The question here is which thickness of a film with (100) faces gives AlGa2N3 (Imm2) an electron affinity of 3.861 eV, within 0.010 eV. We calculate the electron affinity with PBEsol, using the unnamed plane-wave code. Our runs are limited to the settings 4.7, 6.3, 7.9 and 9.5 Å.

The first run, at 6.3 Å, gives 3.920 eV.

This is too high, and one run does not show which way to move, so we make a second run at 9.5 Å. It gives 3.865 eV.

The result falls within the tolerance, so no further run is needed.